### Progress report: biaxial strain in the (110) plane and the density of Ti (fcc)

I am looking for the biaxial strain in the (110) plane at which the density of Ti (fcc) comes to 4.77 g/cm³ (within 0.01 g/cm³), using PBEsol in VASP. My runs are restricted to -3, -1.5, 0, +1.5 and +3 %.

My first calculation was at 0 %. The result is 4.79 g/cm³.
The value so far was too high. Since stretching a crystal usually lowers its density, I moved to +1.5 %, on the side this points to, and obtained 4.72 g/cm³.
The search stops here without success. Between the neighbouring settings 0 % and +1.5 %, the result passes the target of 4.77 g/cm³, but neither of them comes within the tolerance. Of the two, 0 % is closer, giving 4.79 g/cm³. Linear interpolation between their results puts the target at about +0.4 %.